# The density of crystals that contain tellurium and the search for a target value

The aim is to find which of 12 crystals that contain tellurium has a density of 9.18 g/cm³, within 0.10 g/cm³. The density is calculated for one candidate at a time with r2SCAN in VASP 6.6.1.

Below, the table lists the mean atomic mass of each candidate, which is already known.

```
candidate          mean atomic mass (u)
ZnHgTeSe (Pmm2)                   118.1
Mg5HgTe6 (Cm)                      90.6
CdPb2Te3 (P-3m1)                  151.6
Pb6Te5Se (P-3m1)                  163.3
SnPbTeSe (Pc)                     133.1
CdHg2TeSeS (Imm2)                 125.4
ZnCd3TeSe3 (P3m1)                  95.9
Zn2CdTeSe2 (P3m1)                  88.1
Y4As2Te3 (P-43m)                   98.7
GeSb2Te2S2 (Imm2)                  90.8
Hg3PbTe4 (Pm-3m)                  164.9
Cd3SnTe4 (I4/mmm)                 120.8
```

The next candidate was chosen using a trend from earlier results for crystals that contain tellurium: a higher mean atomic mass mostly goes with a higher density.

Zn2CdTeSe2 is calculated first, with a result of 5.50 g/cm³. The result is below the target, so we choose a crystal with a higher mean atomic mass, namely Pb6Te5Se (163.3 u). It gives 7.99 g/cm³. This is too low, so a crystal with a higher mean atomic mass is next: Hg3PbTe4, whose mean atomic mass is 164.9 u. It gives 9.12 g/cm³. This crystal meets the target within the tolerance, which ended the search after three runs.